## Selecting a crystal by its maximum zone-centre phonon frequency without LO shift from among crystals of space group Fm-3m

The task is to find, among 10 crystals of space group Fm-3m, a crystal with a maximum zone-centre phonon frequency without LO shift of 907.19 cm⁻¹, within 20.00 cm⁻¹. Candidates are calculated one after another with r2SCAN in the unnamed code. The following table gives the bulk modulus of the candidates, as obtained in earlier calculations.

| candidate | bulk modulus (GPa) |
|---|---|
| Sr2HfGeO6 | 188.0 |
| NiCu6Pt | 183.6 |
| Ca2SiGeO6 | 224.3 |
| Ca2MgTeO6 | 142.6 |
| Ba2TaAlO6 | 178.1 |
| Ba2MgTeO6 | 126.0 |
| Cs2GePbI6 | 18.5 |
| Ba2SnPbO6 | 124.6 |
| LiAg7 | 90.6 |
| Zn6SnO8 | 158.8 |

Among crystals of space group Fm-3m, a higher bulk modulus has mostly been found together with a higher maximum zone-centre phonon frequency without LO shift in earlier results. The search makes use of this.

Starting with Ba2SnPbO6, the maximum zone-centre phonon frequency without LO shift is found to be 712.57 cm⁻¹. Too low. We move to a higher bulk modulus and take Zn6SnO8, whose bulk modulus is 158.8 GPa. The result is 608.13 cm⁻¹. Against expectation, the result for Zn6SnO8 is further from the target than before. Other factors besides the bulk modulus must play a role. We continue. Since the value lies below the target, Sr2HfGeO6 follows, with its higher bulk modulus of 188.0 GPa. It yields 850.20 cm⁻¹. This is too low, so a crystal with a higher bulk modulus is chosen next: Ca2SiGeO6, with a bulk modulus of 224.3 GPa. It gives 918.58 cm⁻¹. The target is met by Ca2SiGeO6, which gives 918.58 cm⁻¹.